**Setting the maximum atomic spin moment of VMoSe2S2 (P3m1) through the biaxial strain in the (0001) plane**

This section describes how I searched for the biaxial strain in the (0001) plane at which the maximum atomic spin moment of VMoSe2S2 (P3m1) equals 0.495 μB within 0.020 μB, with calculations at the LDA level in CP2K. The structures used here are those obtained from an earlier relaxation with PBE+D3(BJ). Only -2.4, -1.2, 0, +1.2 and +2.4 % can be used as settings.

Starting at 0 %, I obtain 0.696 μB. The value is too high. Since one run alone does not indicate the direction, I tried -2.4 % next and obtained 0.491 μB. The value is within the tolerance, so the search was complete after two runs.